## Which of the crystals that contain nickel has the Debye temperature we want

Here is how I searched the 16 crystals that contain nickel for one with a Debye temperature of 451.0 K, to within 10.0 K. Each Debye temperature was calculated separately with PBEsol in the unnamed plane-wave code.

The table below lists the mean nearest-neighbour distance of each candidate, taken from earlier calculations.

| candidate | mean nearest-neighbour distance (Å) |
|---|---|
| MnNiC2O6 (R-3) | 1.45 |
| Al2Ni3Cu3 (P-4m2) | 2.48 |
| Ni3Sn2Sb (P6/mmm) | 2.61 |
| Nb2Ni (I4/mcm) | 2.55 |
| Nb5VNi2 (P-4m2) | 2.54 |
| La2Ni2Sn (P4/mbm) | 2.76 |
| LaNiBi (half-Heusler) | 2.87 |
| Ni5SiAs (P4/mmm) | 2.36 |
| MnInNiRh (Pmmm) | 2.65 |
| TiZnNi3SiO8 (R3m) | 1.83 |
| Ti6AlNi (Pm-3) | 2.49 |
| Al4Co3Ni2Ru3 (P2/m) | 2.45 |
| Mg2Ni3N (R-3m) | 2.30 |
| NiMoO4 (Cmcm) | 1.81 |
| GaNi5P (P4/mmm) | 2.29 |
| SrTaNiAs2 (I-4m2) | 2.65 |

In earlier results for crystals that contain nickel, the ones with a larger mean nearest-neighbour distance mostly have a lower Debye temperature, so I picked candidates with that in mind.

For Ti6AlNi, the first one I calculated, the result was 370.7 K.

This was too low, which called for a smaller mean nearest-neighbour distance. I chose GaNi5P at 2.29 Å, and the result was 512.9 K.

A linear estimate from the last two results gives a mean nearest-neighbour distance of roughly 2.38 Å, so I took Ni5SiAs, the nearest of those left at 2.36 Å, and got 451.3 K.

That matches 451.0 K, so this crystal is the one the search was after.